The thickness of a hydrogen-capped film with (111) faces at which the minimum direct gap of C (diamond) reaches 2.729 eV, within 0.010 eV, is sought by calculations with optB88-vdW in Quantum ESPRESSO. All structures had previously been relaxed using r2SCAN. Calculations can be carried out at 4.1, 6.2, 8.2 and 10.3 Å and at no other settings.

The search is started at 4.1 Å, where 2.935 eV is obtained. The first run was made at one end of the available settings, and its value was too high. Only settings on one side remain, so 6.2 Å was run next. It gave 2.799 eV. The direction of the last step was correct, though not sufficient. At 8.2 Å, further along, 2.733 eV is obtained. With this, 2.729 eV is reached within the tolerance, and no further setting is tried.

All runs described above are listed below in the order in which they were made.

| thickness (Å) | minimum direct gap (eV) |
|---|---|
| 4.1 | 2.935 |
| 6.2 | 2.799 |
| 8.2 | 2.733 |